Target lattice parameter c of Pd2Ge (P-62m) via control of share of Pd replaced by Ni

Target: lattice parameter c of Pd2Ge (P-62m) equal to 3.080 Å, tolerance 0.030 Å. Variable: share of Pd replaced by Ni. Method: PBEsol. Program: VASP. Runs are available only at the following settings: 0, 33.3, 50, 83.3 and 100 %.

The initial calculation at 100 % yields 2.823 Å. The initial run, at the outermost available setting, gave a value that is too low. One side of the range is left. 50 % is tried next and yields 2.946 Å.

The last step went in the right direction but not far enough. The next run is at 33.3 %, further on, and gives 3.075 Å. The search is terminated: the tolerance is satisfied after three runs.